### Searching over the strain along [0001] under uniaxial stress for a target minimum direct gap in ZnBeS2 (P3m1)

Here the aim is to adjust the strain along [0001] under uniaxial stress until the minimum direct gap of ZnBeS2 (P3m1) comes within 0.020 eV of 3.207 eV. Each run is a calculation with PBEsol in GPAW. The calculations can be carried out only at the following settings: -2, -1, 0, +1 and +2 %.

At 0 %, the calculated value is 3.146 eV. The result falls short of the target. With only one point, the right direction is unknown, so a second calculation follows at -2 %. It gives 3.317 eV. A straight line through the last two results reaches the target at about -0.7 %. The nearest available setting is -1 %, which gives 3.241 eV. This search finds no suitable setting. The target of 3.207 eV lies between the results of the neighbouring settings -1 % and 0 %, and both are outside the tolerance. The result of -1 %, 3.241 eV, is the closer one. If we draw a straight line between the two results, it reaches the target at about -0.6 %.